Find the biaxial strain in the (001) plane at which ScInCo6N2 (P4/mmm) has a maximum atomic spin moment of 0.81 μB, within 0.01 μB. The runs use PBEsol in VASP. The available settings are limited to -3, -2, -1 and 0 %.

Run 1, at 0 %, gives 0.91 μB. An end setting was used first and its value is too high. Only one side is left to search, and -2 % comes next, with 0.84 μB. A linear estimate gives about -2.9 %. The nearest setting that can be run is -3 %. It gives 0.81 μB. This matches 0.81 μB within the tolerance, which ends the search.

The runs are listed below in the order in which they were made.

```
strain (%)  max. spin moment of an atom (μB)
0                                       0.91
-2                                      0.84
-3                                      0.81
```